This search covers 11 crystals of space group C2. The goal is a density of 4.51 g/cm³ within 0.09 g/cm³, and candidates are calculated one after another using r2SCAN in the unnamed plane-wave code.

We already have the mean atomic mass for all candidates, as listed here.

```
candidate     mean atomic mass (u)
Sc4AlInN6                       34
K4MoCO6                         30
NaLi3H8N4                        7
Ge3SnSe8                        81
Na3LiNb4O12                     32
Al3InAs2P2                      51
Ta2Si3Ge                        86
Al2Cu2SeS3                      45
YScF6                           31
Si3Ge3N8                        30
AlAgSiTe2Se2                    82
```

In earlier results for crystals of space group C2, candidates with a higher mean atomic mass mostly showed a higher density. That trend guides the selection here.

The calculation for NaLi3H8N4, our first candidate, returns 1.26 g/cm³.

The result falls short, so we pick Al2Cu2SeS3, with a higher mean atomic mass of 45 u. Its result is 3.87 g/cm³.

According to a straight line through the two most recent results, the target corresponds to a mean atomic mass of about 54 u. The candidate closest to this value is Al3InAs2P2, with 51 u, and it produces 3.70 g/cm³.

With Al3InAs2P2, the value moved further from the target, which the rule of thumb did not predict. Mean atomic mass alone is not enough, so we keep searching. To bring the value up toward the target, we try a higher mean atomic mass. Ge3SnSe8, at 81 u, gives 4.57 g/cm³.

That result is within the tolerance, so this crystal is the one sought.